Among 14 crystals that contain beryllium, the aim is a band gap of 0.954 eV (tolerance 0.200 eV). Candidates are calculated one by one using PBEsol in VASP. The table lists the mean nearest-neighbour distance for every candidate, taken from previous calculations.

```
candidate     structure  mean nearest-neighbour distance (Å)
Be5CdSe6           P3m1                               2.2517
SrBe2N2          I4/mcm                               1.8577
ZnBeS2           Pmc2_1                               2.1546
BeInN            P2_1/c                               1.8789
BeAuSb           P6_3mc                               2.4567
BeHgS2            P-4m2                               2.2369
MgBe2B2O6          Pnnm                               1.5126
Zn5Be               R32                               2.5854
Be3HgS4           P-43m                               2.1845
NaBeP          P6_3/mmc                               2.4234
BeAg2SiO4            Pc                               1.8121
ZnBeO2            I-42d                               1.7383
ZnBeGe2As2P2         C2                               2.2614
Be3B2O6        P4_2/mnm                               1.5412
```

Prior data on crystals that contain beryllium link a larger mean nearest-neighbour distance with a smaller band gap in most cases. This relation directs the search.

Starting with MgBe2B2O6, we obtain a band gap of 6.018 eV. This is too high, so a crystal with a larger mean nearest-neighbour distance follows: ZnBeGe2As2P2, with 2.2614 Å. It gives 0.709 eV. Linear estimation gives a mean nearest-neighbour distance of about 2.2268 Å for the target. Among the candidates left, BeHgS2 lies nearest at 2.2369 Å, and its result is 1.102 eV. The search concludes with this crystal, which matches the target.